**Finding a target band gap among crystals that contain selenium**

Using CP2K with PBE+D3(BJ), we calculate the band gap of 11 crystals that contain selenium one at a time, until one reaches 0.521 eV within 0.070 eV. Before these calculations, the structures were relaxed with a different method, PBEsol.

Below, the candidates are listed with their mean atomic mass, which we know beforehand.

| candidate | structure | mean atomic mass (u) |
|---|---|---|
| Zn2Cd4Se3S3 | Pc | 76 |
| Zn2Cd2TeSe2S | P3m1 | 84 |
| Mg3Se2S | I-4m2 | 44 |
| InCuSe2 | P3m1 | 84 |
| AlInAg2Se4 | Aem2 | 84 |
| Zn6Te2Se3S | P1 | 76 |
| Na2Li2SeO | R3m | 26 |
| Al2Ga2Bi2Se9 | Pbam | 88 |
| Cd2SeS | R-3m | 84 |
| Hg5Te4Se | Cm | 159 |
| GaAgSeS | P-4 | 72 |

The choice is guided by what earlier results show for crystals that contain selenium. Within this group, a higher mean atomic mass mostly comes with a smaller band gap.

The first candidate is Na2Li2SeO, and its band gap comes out as 1.677 eV. We are above the target, and a crystal with a higher mean atomic mass comes next: GaAgSeS, at 72 u. Its result is 0.626 eV. This is too high, so we turn to a crystal with a higher mean atomic mass: Zn2Cd4Se3S3, whose mean atomic mass is 76 u. It gives 0.898 eV. The result for Zn2Cd4Se3S3 moved away from the target, against the rule of thumb, so the mean atomic mass is not all that counts. We continue the search. Since the value is too high, the next candidate should have a higher mean atomic mass. We take Al2Ga2Bi2Se9, with 88 u, which gives 0.489 eV. This is close enough to the target, so we have found the crystal in question.